Which of 11 crystals of space group P3m1 has a mean nearest-neighbour distance of 2.494 Å, within 0.009 Å? The mean nearest-neighbour distance is calculated for one candidate at a time with PBE+D3(BJ) in GPAW.

The mean atomic mass of each candidate is already known:

| candidate | mean atomic mass (u) |
|---|---|
| Hg2PI | 140 |
| Zr2VTe3Se3 | 95 |
| TaWTe2Se2 | 130 |
| Ta2NbWSe8 | 106 |
| CuSbPI | 86 |
| GaIn2SbAs2 | 95 |
| HfTaSnS6 | 75 |
| TiWSe3S | 83 |
| Ge3SeS5 | 51 |
| Nb2Re2Se5S3 | 87 |
| TiGeSeS3 | 49 |

Earlier results for crystals of space group P3m1 show that a higher mean atomic mass mostly goes with a larger mean nearest-neighbour distance. This guides the choice among the candidates. The search starts with Ta2NbWSe8. The result is 2.579 Å. The value is too high. So the next pick is TiWSe3S, whose mean atomic mass is lower, at 83 u. It gives 2.499 Å. TiWSe3S meets the target with 2.499 Å. That took two runs.